Finding the share of As replaced by P that gives FeAs2 (Pnnm) a target lattice parameter a

For FeAs2 (Pnnm), we search for the share of As replaced by P that gives a lattice parameter a of 5.24 Å within 0.01 Å, using PET-OMat-S in UPET. A run is possible at 0, 6.25, 12.5 and 25 %, and at no setting in between or beyond.

At 6.25 %, the first calculation yields 5.31 Å. Too high, but one run leaves the direction unknown. We therefore run at 25 %, which yields 5.24 Å. The result is close enough to the target, and no further run is needed.